### Band gap of TiO2 (I4_1/amd) as a function of biaxial strain in the (110) plane: locating a target value

Using VASP with PBEsol, a series of runs is made to locate the biaxial strain in the (110) plane at which the band gap of TiO2 (I4_1/amd) matches 2.013 eV to within 0.010 eV. Only the settings -3, -2, -1 and 0 % are available for these runs.

The search begins at -3 %, where the value is 1.931 eV. Next is -1 %, which gives 2.034 eV. It was chosen because the first run, at an extreme of the range, gave a value below the target, so only one side of the range was left to search. The runs at -3 % and -1 % now bracket the target. A run at the intermediate setting -2 % gives 1.986 eV. Linear interpolation between the results for -2 % and -1 % reaches the target of 2.013 eV at about -1.4 %, which is not an available setting. Neither neighbour lies within tolerance, and the nearer result is that of -1 %, at 2.034 eV.

All runs discussed in this section are collected in the table below, in chronological order.

| strain (%) | band gap (eV) |
|---|---|
| -3 | 1.931 |
| -1 | 2.034 |
| -2 | 1.986 |